Target: a transverse strain of −0.211 % for CdTe (zinc blende), within 0.040 %. Variable: strain along [001] under uniaxial stress. Method: PET-OMAD-S in UPET. The calculations can be done at -1, -0.5, +0.5 and +1 % and at no other setting.

The search begins at +1 %, with a result of −0.398 %. Because a crystal that is stretched in one direction usually shrinks across it and the current value is too low, the next setting to try is −0.5 %. This yields 0.210 %.

The last two runs define a straight line. It hits the target near +0.54 %. The run at +0.5 %, the nearest setting, gives −0.196 %. The tolerance is met. The search stops here.